Among 12 crystals of four elements, one with a volume per atom of 11.5 Å³ ± 0.2 Å³ is sought. Each candidate is calculated in turn, using PBE+U in VASP 6.6.1. For each candidate the mean atomic mass is known in advance:

```
candidate     structure  mean atomic mass (u)
RbNiP3O9          P-6c2                  27.2
RbZnFeF6           Imma                  35.6
LiVSbO4          P4_322                  34.8
Gd3CrBeS7          P6_3                  63.1
Sr2VFeO6           I4/m                  37.8
Na4Ti3V2O12         P-3                  25.2
V2MnCoBi2           R3m                 105.6
NdVPb2O6           C2/c                  70.6
BaLu2Ni2O7         C2/m                  59.7
Ni3Ag5Sb2O10        P-1                  55.9
Na3CdNi2F9       P4/mmm                  31.3
Sr2CoO3F         P4/nmm                  43.0
```

For crystals of four elements, earlier results indicate that mean atomic masses and volumes per atom mostly rise together. Candidates are chosen accordingly.

Candidate 1, LiVSbO4: volume per atom 13.1 Å³. Too high. Next is Na4Ti3V2O12, with the lower mean atomic mass of 25.2 u, giving 11.4 Å³. This crystal matches the target of 11.5 Å³. The search ends after two runs.